**Which biaxial strain in its plane gives HfTeS (single layer) the wanted maximum zone-centre phonon frequency without LO shift**

Runs with PBE in VASP determine at which biaxial strain in its plane the maximum zone-centre phonon frequency without LO shift of HfTeS (single layer) equals 289.84 cm⁻¹, within 0.70 cm⁻¹. We can run calculations only at -1, -0.5, 0, +0.5 and +1 %.

We start at 0 % and obtain 282.58 cm⁻¹. Too low, and with only one run the right direction is unclear, so we probe -0.5 %, which returns 286.08 cm⁻¹. From a linear estimate on the last two points, the target lies at about -1.04 %. The run at the nearest setting, -1 %, gives 289.74 cm⁻¹. The target of 289.84 cm⁻¹ is met within the tolerance, so no further run is needed.

The table below gives each run in turn, in the order in which it was made.

```
strain (%)  max. phonon at Γ, no LO shift (cm⁻¹)
0                                         282.58
-0.5                                      286.08
-1                                        289.74
```